# Pressure needed for a given density in C (diamond)

This entry records a search for the pressure at which C (diamond) attains a density of 3.584 g/cm³ to within 0.007 g/cm³, using MEAM in LAMMPS 22 Jul 2025. For this question the available runs cover 0, 5, 10, 15 and 20 GPa only.

The first run, at 10 GPa, gives 3.624 g/cm³. Given that pressure raises the density, a result that is too high calls for a move toward 5 GPa. The run there gives 3.586 g/cm³. The result lies within the allowed deviation from the target, so the search ends after two runs.